# Search over biaxial strain in the (001) plane for a prescribed in-plane stress in ZrHfNb2N4 (P2/m)

Calculations with PBEsol in VASP 6.6.1 were used to find the biaxial strain in the (001) plane that brings the in-plane stress of ZrHfNb2N4 (P2/m) to 6.999 GPa within 0.800 GPa. Calculations are available only at -1.6, -0.8, +0.8 and +1.6 %.

The initial calculation at -0.8 % yields -3.812 GPa. It is known that more stretching needs more tensile stress. As the value so far is too low, the next run used +1.6 % and yielded 7.363 GPa. This value lies within the tolerance of the target, and the search stops here. The setting that would give exactly 6.999 GPa, interpolated between the runs, is about +1.522 %.